Adjusting biaxial strain in the (001) plane to reach a set strain normal to the plane for LiH (rock salt)

The strain normal to the plane of LiH (rock salt) is to be brought to −0.50 % (tolerance 0.05 %) by varying the biaxial strain in the (001) plane. Each run uses AM05 in SIESTA. The calculations can be done at -2, -1, +1 and +2 % and at no other settings.

The first calculation, at −1 %, yields 0.22 %.

So far the value is too high. The next run uses +2 %, chosen because a crystal that is stretched in a plane usually gets thinner across it. It gives −0.49 %. That meets the target −0.50 % within tolerance. Search stopped after two runs.